Finding the biaxial strain in the (001) plane that gives ScRu (CsCl type) a wanted volume per atom

The aim is to find the biaxial strain in the (001) plane at which ScRu (CsCl type) has a volume per atom of 16.314 Å³, to within 0.030 Å³. Runs are made with PBE in SIESTA 5.4.2. Possible runs are restricted to the settings -1.5, -0.75, 0, +0.75 and +1.5 %.

The first run, at 0 %, gives 16.614 Å³.

The value so far is too high. Since stretching a crystal usually gives it more volume, the next setting should lie on the side that corrects this, so the next run uses -1.5 %. It gives 16.308 Å³.

That is close enough to the target 16.314 Å³, and the search ends after two runs.

Exactly 16.314 Å³ would correspond to about -1.471 %, interpolated between the runs.